For KCl (rock salt), we look for the thickness of a film with (110) faces that gives a minimum direct gap of 4.02 eV (within 0.02 eV). Calculations with PBE in CP2K will tell us. The answer must come from the settings we can actually run. Those are 6.8, 11.3, 15.8 and 20.3 Å, and only those.

Run one, at 20.3 Å, gives 4.32 eV. The first run sat at the edge of the available settings. Its result was too high, so every remaining candidate lies on one side. We try 11.3 Å and get 4.25 eV. We are closer, yet not there. Going further, to 6.8 Å, we get 4.01 eV. The result lies within the tolerance. The search is over after three runs.